Which of 15 crystals that contain tin has a band gap of 0.55 eV, to within 0.10 eV? We calculate the band gap for one candidate at a time, using HSE06 in VASP. The crystal structures used here had been relaxed beforehand with another method, r2SCAN.

For each candidate we already know the mean atomic mass, as shown in the following table.

| candidate | structure | mean atomic mass (u) |
|---|---|---|
| TaSnS2 | P6_3/mmc | 90.9 |
| TaAlSn2O6 | Fm-3m | 54.1 |
| Sn2Pb3Se5 | C2/m | 125.4 |
| HfSnPb2O6 | C2/m | 80.8 |
| Ga2SnTe | I-42d | 96.4 |
| SnC | zinc blende | 65.4 |
| SnPb | P-6m2 | 163.0 |
| Cu5AgSn2 | Pmm2 | 82.9 |
| ZnSnN2 | Pca2_1 | 53.0 |
| SnS2 | Fd-3m | 60.9 |
| Zn2SnO4 | Imma | 44.8 |
| Pt2WSnS8 | C2/m | 79.1 |
| ZrHfSn2S8 | C2/m | 63.6 |
| Cu2ZnSnS4 | I-42m | 54.9 |
| SiGeSn2 | P2_1/m | 84.5 |

Earlier results for crystals that contain tin show that mean atomic mass and band gap mostly move in opposite directions, so that a higher mean atomic mass tends to go with a smaller value of band gap. We use this to guide the choice among the candidates.

Beginning with HfSnPb2O6, we find 3.45 eV.

This is too high, so we turn to a crystal with a higher mean atomic mass: SnPb, whose mean atomic mass is 163.0 u. It gives 0.00 eV.

Since the result is too low, we choose Sn2Pb3Se5, whose mean atomic mass of 125.4 u is lower. The calculation gives 0.35 eV.

The straight line through the two latest results meets the target at a mean atomic mass of about 103.9 u. Among the remaining crystals Ga2SnTe, with 96.4 u, is closest, and its result is 0.61 eV.

The result meets the condition, so this is the crystal sought, found after four runs.